This section locates, by PBEsol calculations in FLEUR, the biaxial strain in the (11-20) plane for which the band gap of LiAlO2 (R-3m) equals 6.079 eV within 0.020 eV. Calculations are available only at -0.8, 0, +0.8 and +1.6 %.

The calculation at 0 %, the starting point, gives 6.333 eV. Since the result exceeds the target and the direction of change is not yet known, a second run follows at -0.8 %, yielding 6.437 eV. The linear estimate from the last two runs places the target near +1.95 %. We run at +1.6 %, the closest available setting, and obtain 6.072 eV. This value falls within the tolerance, and no further runs are needed.